Which of these 8 crystals that contain thallium has a minimum direct gap of 0.45 eV, within 0.10 eV? We find out by calculating minimum direct gap for one candidate after another with PBEsol in Quantum ESPRESSO 7.5. All structures had already been relaxed with PBE before these calculations. The table below gives the mean atomic mass for all candidates, known in advance.

```
candidate  structure  mean atomic mass (u)
TlBiTe2         R-3m                167.14
Tl3Br2Cl       P-6m2                134.73
InTlBrCl        P4mm                108.64
NaTiTlF6       F-43m                 43.25
YTl2AuCl6      Fm-3m                 90.73
Tl3SbTe3         R3m                159.67
Tl3PBr6        Fm-3m                112.35
CsTlPb2F6         R3                 86.57
```

Looking at earlier results for crystals that contain thallium, we see that a higher mean atomic mass usually comes with a smaller minimum direct gap. That tells us where to look.

We start with CsTlPb2F6, and its minimum direct gap comes out at 3.89 eV. Too high. Next is TlBiTe2, whose mean atomic mass is higher at 167.14 u, and it gives 0.41 eV. So this is the crystal we were looking for.